Task: among 11 films with (001) faces that contain selenium, find one with a minimum direct gap of 2.13 eV to within 0.07 eV. Candidates are calculated one after another with r2SCAN in VASP.

Below is the mean nearest-neighbour distance per candidate, as found in earlier calculations.

| candidate | crystal structure | film | mean nearest-neighbour distance (Å) |
|---|---|---|---|
| Pb3TeSe2(001) | Immm | 13.2 Å | 2.9405 |
| PtSnSe(001) | P2_13 | 9.5 Å | 2.5034 |
| RhPSe(001) | P2_13 | 11.6 Å | 2.2994 |
| RbBSe3(001) | P2_1/c | 11.9 Å | 2.3219 |
| SnSe(001) | rock salt | 12.0 Å | 2.7148 |
| BaSe(001) | rock salt | 13.3 Å | 3.2658 |
| Cs2Se(001) | Pnma | 16.0 Å | 3.5330 |
| KHgSe(001) | C2/m | 14.5 Å | 2.9410 |
| CaSe(001) | rock salt | 5.9 Å | 2.9238 |
| PbSe(001) | rock salt | 9.3 Å | 2.9880 |
| Pb4TeSe2S(001) | C2/m | 21.3 Å | 2.9147 |

In earlier results for films with (001) faces that contain selenium, those with a larger mean nearest-neighbour distance mostly showed a larger minimum direct gap. So we lean on the mean nearest-neighbour distance when choosing.

Run 1 is PbSe(001), and the minimum direct gap comes out as 1.07 eV. Too low, so we chose Cs2Se(001), with a larger mean nearest-neighbour distance of 3.5330 Å. It gives 2.12 eV. That settles it: this is the crystal we were looking for.